The task is to find which of 11 crystals that contain niobium has a formation energy of -1.216 eV/atom, give or take 0.100 eV/atom. Each candidate is calculated in turn with SevenNet-0, using SevenNet 0.13.0.

Earlier calculations already provide the mean nearest-neighbour distance of each candidate, as listed below.

```json
[
  {"candidate": "CaZrNbPbO6 (F-43m)", "mean nearest-neighbour distance (Å)": 2.2160},
  {"candidate": "TaNbCr4 (F-43m)", "mean nearest-neighbour distance (Å)": 2.5975},
  {"candidate": "HfTiNb2O8 (C222)", "mean nearest-neighbour distance (Å)": 2.0106},
  {"candidate": "ZrNb3N4 (P-6m2)", "mean nearest-neighbour distance (Å)": 2.2307},
  {"candidate": "Hf2NbN3 (Immm)", "mean nearest-neighbour distance (Å)": 2.2170},
  {"candidate": "NbW2Mo (P2/m)", "mean nearest-neighbour distance (Å)": 2.7485},
  {"candidate": "TiNbSi3Ge (C2)", "mean nearest-neighbour distance (Å)": 2.5904},
  {"candidate": "Nb4Cr4CN3 (Amm2)", "mean nearest-neighbour distance (Å)": 2.0543},
  {"candidate": "ZrNbSn2O6 (P4/mmm)", "mean nearest-neighbour distance (Å)": 2.2279},
  {"candidate": "ZrNb3O8 (P2/m)", "mean nearest-neighbour distance (Å)": 2.0435},
  {"candidate": "Nb3Ga (Pm-3n)", "mean nearest-neighbour distance (Å)": 2.6746}
]
```

Earlier results for crystals that contain niobium show that those with a larger mean nearest-neighbour distance mostly have a higher formation energy as well. This trend guides the choice among the candidates.

1. For HfTiNb2O8, tried first, the formation energy is -2.864 eV/atom.
2. The result is below the target. Turning to a crystal with a larger mean nearest-neighbour distance, we pick TiNbSi3Ge (2.5904 Å) and get -0.528 eV/atom.
3. The result is above the target. Turning to a crystal with a smaller mean nearest-neighbour distance, we pick ZrNb3N4 (2.2307 Å) and get -1.184 eV/atom.

This is close enough to the target of -1.216 eV/atom, so this crystal is the one the search was looking for, found after three runs.